## Screening crystals that contain yttrium for a given formation energy

The question is which of 11 crystals that contain yttrium reaches a formation energy of -3.55 eV/atom, with a tolerance of 0.10 eV/atom. PBEsol calculations in GPAW test one candidate at a time. The following values of volume per atom for the candidates come from earlier calculations.

| candidate | volume per atom (Å³) |
|---|---|
| YAsO4 (I4_1/amd) | 13.070 |
| YSbTeSe (R3m) | 28.349 |
| La2LuY3O9 (P3m1) | 14.018 |
| LaYSc2O6 (I-42m) | 12.509 |
| LiY3Te2S3 (P-62m) | 37.525 |
| YNiBi (half-Heusler) | 21.687 |
| YNb (Cm) | 23.450 |
| LuYZrTa (Pmm2) | 23.512 |
| Na2YTe2F (Cmmm) | 27.738 |
| YAu2 (I4/mmm) | 20.270 |
| LiYAgP2 (Pmmm) | 16.736 |

Earlier results for crystals that contain yttrium show that those with a larger volume per atom mostly have a higher formation energy, and this guides the choice.

LiY3Te2S3 comes first. Its formation energy is -1.30 eV/atom.

The result is too high. Next is LuYZrTa, whose volume per atom is smaller at 23.512 Å³, and it gives 0.23 eV/atom.

The result for LuYZrTa moved away from the target, against the rule of thumb, so volume per atom is not all that counts. The search goes on. Since the value is too high, LaYSc2O6 follows, with its smaller volume per atom of 12.509 Å³. The result is -3.51 eV/atom.

Its result matches the target of -3.55 eV/atom within the tolerance, and the search stops after three runs.